## Search over pressure for a target band gap in NaLiMg2F6 (Amm2)

At which pressure does the band gap of NaLiMg2F6 (Amm2) come to 7.374 eV, within 0.030 eV? Calculations with LDA in SIESTA 5.4.2 give the answer. Calculations are available only at the following settings: 0, 2.5, 5 and 10 GPa.

We start at 0 GPa, which gives 7.009 eV. The first run was made at an extreme setting, and the result was below the target. Only one side of the range is left to try. With 5 GPa the value is 7.380 eV. This is within the tolerance, so the search stops here.